The goal is a band gap of 1.7 eV, with a tolerance of 0.2 eV, among 14 crystals of four elements. We work through them one by one with HSEsol calculations in the unnamed code. Before these calculations, the crystal structures had already been relaxed with PBEsol. What we already know for every candidate is the mean atomic mass, listed here.

```
candidate    structure  mean atomic mass (u)
SrCaTa2O6        I-42m                 58.56
RbYSeO            Pmm2                 67.34
LaY2AlO6          P3m1                 43.97
SrRu2PbO6        I-42m                 59.30
Ti2Si3SnO12         P1                 27.26
Tl4TeSeC2          R3m                131.01
ScAl2BiO6           R3                 40.39
La2ScRuO6       P4/mmm                 51.98
AlGa2BN4            Cm                 29.16
NaLiCu2Se2        Immm                 52.49
YFeAsO          P4/nmm                 58.92
La2TiCdO6        Fm-3m                 53.41
Sc2SiGeO7           Cm                 27.51
Ba2Zn3As2O2     I4/mmm                 72.52
```

Among crystals of four elements, a higher mean atomic mass has mostly gone with a smaller band gap in earlier results, so we can use the mean atomic mass as a guide. We start with Sc2SiGeO7, and its band gap comes out at 6.5 eV. Since that's too high, we look for a higher mean atomic mass. For Ba2Zn3As2O2 the mean atomic mass is 72.52 u, and the result is 1.0 eV. A linear estimate from the last two results points to a mean atomic mass of roughly 66.79 u. So we take RbYSeO, whose mean atomic mass is 67.34 u, and get 1.6 eV. This result falls within the tolerance, which makes this crystal the one being looked for.